**Finding the biaxial strain in the (010) plane that gives Au4Mo (C2/m) a set density**

PET-OMat-S calculations in UPET 0.3.1 are used to find the biaxial strain in the (010) plane at which Au4Mo (C2/m) has a density of 16.701 g/cm³, to within 0.010 g/cm³. Only the settings -1, 0, +1 and +2 % are open for runs.

The first run, at +1 %, gives 16.759 g/cm³.

So far the result is too high. Because stretching a crystal usually lowers its density, the search moves to +2 %. The result there is 16.696 g/cm³.

This meets the target within the tolerance, and no further runs are needed.

By interpolation, 16.701 g/cm³ exactly would fall at about +1.92 %.